The target is a minimum optical phonon frequency of 31 cm⁻¹, with a tolerance of 3 cm⁻¹, and the candidates are 12 crystals of space group Pmn2_1. Their minimum optical phonon frequency is calculated one by one with PET-MAD-S 1.6 in UPET 0.3.1. Earlier calculations provide the bulk modulus of each candidate, and the table below summarises them.

```
candidate	bulk modulus (GPa)
IrAsS	151.64
IrBiS	128.28
Li3BiO4	66.30
BaSrF4	59.79
GeSn2C	78.37
Ag2SiSn	69.99
Hf2SiC	136.54
IrSbS	127.33
Sr2LiInSb2	30.93
VWCN	310.75
IrTeSe	106.84
AlCd2AgS4	61.89
```

For crystals of space group Pmn2_1, it is known from earlier results that the bulk modulus and the minimum optical phonon frequency mostly rise together: those with a higher bulk modulus tend to have a higher minimum optical phonon frequency. This served as a guide in choosing.

1. Starting with AlCd2AgS4, the calculated minimum optical phonon frequency is 36 cm⁻¹.
2. Since the result lies above the target, the next candidate should have a lower bulk modulus. This is BaSrF4, with 59.79 GPa, and its calculation gives 50 cm⁻¹.
3. With BaSrF4, the result moved in the direction opposite to the one suggested by the bulk modulus. The rule of thumb is thus only approximate, and the search proceeds. Since the result lies above the target, the next candidate should have a lower bulk modulus. This is Sr2LiInSb2, with 30.93 GPa, and its calculation gives 33 cm⁻¹.

With this result the search is complete: this crystal is the one that was looked for, and it took three runs to find it.